Which of the crystals of space group Cmme reaches a target maximum zone-centre phonon frequency without LO shift

Which of 11 crystals of space group Cmme has a maximum zone-centre phonon frequency without LO shift of 221.29 cm⁻¹, within 8.00 cm⁻¹? The maximum zone-centre phonon frequency without LO shift is calculated for one candidate at a time, with PET-MAD-S 1.6 in UPET 0.3.1. The mean nearest-neighbour distance of each candidate is known from earlier calculations and is listed below.

```
candidate  mean nearest-neighbour distance (Å)
Zn3AsP                                   2.463
Al4CuW                                   2.571
Mg3AsP                                   2.605
Cu3AsP                                   2.327
AgMo                                     2.695
Cd3SbAs                                  2.769
NbMo                                     2.732
ZrAl4Cu                                  2.580
WMoSi4                                   2.581
Cd3BiAs                                  2.792
TiAl4Cu                                  2.557
```

Among crystals of space group Cmme, a larger mean nearest-neighbour distance mostly goes with a lower maximum zone-centre phonon frequency without LO shift, according to earlier results. The search uses this to choose the next candidate.

1. The search begins with Cd3SbAs. Its maximum zone-centre phonon frequency without LO shift is 177.92 cm⁻¹.
2. To bring the value up, the search moves to a smaller mean nearest-neighbour distance. With 2.695 Å, AgMo is chosen, and it gives 236.90 cm⁻¹.
3. A linear estimate based on the last two results points to a mean nearest-neighbour distance of about 2.715 Å, and NbMo, the nearest remaining candidate at 2.732 Å, yields 217.54 cm⁻¹.

This crystal is the one that was looked for, and the search ends here.